We now ask at which share of N replaced by P the density of GaN (rock salt) reaches 5.3 g/cm³, to within 0.1 g/cm³, and we answer this with calculations using r2SCAN in the unnamed plane-wave code. We should keep in mind that runs are possible only at 0, 25, 50, 75 and 100 %.

We begin at 25 %, where the calculation yields 6.4 g/cm³. The value is above the target, but from one run alone we cannot tell in which direction to go. A second run at 50 % gives 5.7 g/cm³. A linear estimate from the last two runs places the target near 64 %. The nearest setting we can use is 75 %, and there the calculation gives 5.3 g/cm³. That falls within the tolerance, so no further runs are needed, and the search is complete after three runs.